### Adjustment of share of Pb replaced by Sn to a target lattice parameter a in PbO (P4/nmm)

Calculations with PBE+D3(BJ), carried out in the unnamed code, are used to find the share of Pb replaced by Sn at which PbO (P4/nmm) has a lattice parameter a of 3.940 Å, to within 0.010 Å. At settings other than 0, 25, 50, 75 and 100 %, no runs could be done.

A first run is made at 50 %. It gives 3.918 Å. This value is too low. Since a single run does not indicate in which direction to proceed, a second run is made at 25 %. It gives 3.980 Å. The settings 25 % and 50 % are adjacent, and the target of 3.940 Å lies between their results, but neither result falls within the tolerance. The closer of the two is 50 %, with 3.918 Å. Linear interpolation between them reaches the target at about 41 %.